How the biaxial strain in the (0001) plane can be chosen to give InCuSe2 (R-3m) a set density

Using HSE06 in the unnamed plane-wave code, we search for the biaxial strain in the (0001) plane at which the density of InCuSe2 (R-3m) equals 6.71 g/cm³ to within 0.02 g/cm³. Here the choice is limited: a run can be performed at -1.5, 0, +1.5 and +3 %, and at no other setting.

The first run, at 0 %, gives 6.83 g/cm³.

So far the result is too high. Physics tells us that stretching a crystal usually lowers its density, and following that hint we move to +3 %, where the value comes out at 6.60 g/cm³.

By a linear estimate from the last two runs, the target should lie at about +1.6 %. The run at +1.5 %, the nearest setting available, gives 6.72 g/cm³.

The result therefore lies close enough to the target of 6.71 g/cm³, and we stop after three runs.